Ionisation energy across films with (11-20) faces: finding a match to the target

The aim is to find, among 10 films with (11-20) faces, a crystal whose ionisation energy is 5.53 eV to within 0.06 eV. Each candidate is calculated in turn with LDA using CP2K 2026.2. Before these calculations, all structures had been relaxed with PBEsol.

Here are the values of band gap for the candidates, all from earlier calculations:

| candidate | crystal structure | film | band gap (eV) |
|---|---|---|---|
| Al4AsP3(11-20) | R3m | 9.8 Å | 0.84 |
| ZnGeO3(11-20) | R-3 | 5.0 Å | 1.97 |
| Ga2In3As2P3(11-20) | R3m | 8.2 Å | 1.12 |
| ZnS(11-20) | R3m | 7.6 Å | 2.55 |
| Y2ScAlO6(11-20) | R-3 | 10.9 Å | 3.65 |
| SiGeSn2(11-20) | R3m | 8.6 Å, H-capped | 0.97 |
| MnHgTeSe(11-20) | P3m1 | 6.6 Å | 0.24 |
| AlAgO2(11-20) | R-3m | 8.6 Å | 1.43 |
| AlIn2Sb2As(11-20) | P3m1 | 8.9 Å | 0.88 |
| GaIn2As2P(11-20) | P3m1 | 4.2 Å | 1.57 |

The choice of candidates is guided by earlier results for films with (11-20) faces, in which a larger band gap has mostly gone together with a higher ionisation energy. For the first candidate, SiGeSn2(11-20), the calculated ionisation energy is 4.49 eV. That is too low, so the next candidate should have a band gap that is larger: ZnGeO3(11-20), with 1.97 eV. It gives 7.38 eV. A straight line through the last two results puts the target at a band gap of about 1.33 eV. Of the remaining candidates, AlAgO2(11-20) comes closest at 1.43 eV, and it gives 5.55 eV. This is the crystal we were looking for, so the search stops here.